Target uniaxial stress for Ga5As3P2 (I-4m2): search over strain along [100] under uniaxial stress

The strain along [100] under uniaxial stress is sought at which Ga5As3P2 (I-4m2) has a uniaxial stress of 0.81 GPa, to within 0.09 GPa. The uniaxial stress is calculated with GFN1-xTB using tblite. Calculations are available only at the following settings: -1, -0.5, +0.5 and +1 %.

At -1 %, the first run yields -0.91 GPa. It is known that more stretching needs more tensile stress. As the value was too low, the search moved to +0.5 %, and the result was 0.43 GPa. The linear estimate from the last two runs is about +0.93 %. The run is made at +1 %, the nearest available setting, and gives 0.86 GPa. The deviation from the target is within the tolerance. The search therefore ends.

All runs are collected in the following table in the order of execution.

```
strain (%),uniaxial stress (GPa)
-1,-0.91
0.5,0.43
1,0.86
```